The task was to find, by calculation with PET-MAD-S 1.6+D3(BJ) in UPET 0.3.1, the biaxial strain in the (0001) plane at which La4HfTi3O14 (R-3m) has a density of 6.539 g/cm³ within 0.010 g/cm³. Keep in mind that we can run it at -3.6, -2.4, -1.2 and 0 %, and at no other setting.

The first run, at -1.2 %, gave 6.450 g/cm³. The value so far is too low. Since stretching a crystal usually lowers its density, the next setting belongs on the side that corrects this, so I tried -3.6 %, which gives 6.633 g/cm³.

Drawing a straight line through the last two results puts the target at roughly -2.4 %. The closest setting I could use was -2.4 %, and it gave 6.542 g/cm³. This result is close enough to 6.539 g/cm³, so no further runs are needed. The search took three runs in total.